Out of 8 antimony-doped crystals, which one has a change in volume per atom of 0.43 % (within 0.05 %)? To find out, we calculated the change in volume per atom for the candidates one after the other, using GFN1-xTB in tblite 0.8.0.

We start from the distances to the site's neighbours of the candidates, which were calculated before:

```
candidate    crystal structure                                                                defect  mean distance to neighbours (Å)
Ge3Sn                     P3m1                                            Sb-doped, cell of 36 atoms                           2.6775
Mo3TeSe4S                   Cm                                            Sb-doped, cell of 27 atoms                           2.7527
Ga5BAs6                   Pmm2                                            Sb-doped, cell of 24 atoms                           2.6322
SiC                     P6_3mc  Sb-doped, +1.2% biaxial strain in the (0001) plane, cell of 32 atoms                           2.2048
Si3Ge4Sn            I2_12_12_1                                            Sb-doped, cell of 32 atoms                           2.6300
Al3Ga3As2P4               Pmm2                                            Sb-doped, cell of 24 atoms                           2.5987
Si7Ge3                      Cm                                            Sb-doped, cell of 30 atoms                           2.6380
GeSn                  wurtzite                                            Sb-doped, cell of 36 atoms                           2.8145
```

Our choice was guided by earlier results for antimony-doped crystals, where those with a larger distance to the site's neighbours mostly have a smaller change in volume per atom. We started with Sb-doped Ga5BAs6, which gives 1.70 %. The result is too high. Sb-doped Mo3TeSe4S, with a distance to the site's neighbours of 2.7527 Å, is a candidate with a larger distance to the site's neighbours, and it gives -2.24 %. From a straight line through the last two results, the target lies at a distance to the site's neighbours of about 2.6710 Å. The nearest candidate left is Sb-doped Ge3Sn, with 2.6775 Å, giving 0.91 %. In the end the search came up empty. To hit 0.43 %, we would need a crystal whose distance to the site's neighbours is between 2.6775 Å and 2.7527 Å, going by the trend in our results and the rule we followed. There is no untried candidate in that range, so we stopped after three runs. The closest value we saw was 0.91 %, for Sb-doped Ge3Sn.